Using PET-MAD-S 1.6 in UPET, we search for the biaxial strain in the (11-20) plane at which the density of Ni3Sn2S2 (R-3m) comes to 6.70 g/cm³, allowing a deviation of 0.01 g/cm³. The setting must come from the list 0, +1, +2 and +3 %, as these are the only values at which a run is possible.

The search opens with a run at 0 %. It yields 6.91 g/cm³. So far the value is too high. Given that stretching a crystal usually lowers its density, the search turns to +2 %, where the calculation yields 6.76 g/cm³.

A straight line through the two latest runs meets the target near +2.8 %. The closest setting on offer is +3 %. It returns 6.70 g/cm³. This meets the target 6.70 g/cm³ within the tolerance and ends the search after three runs.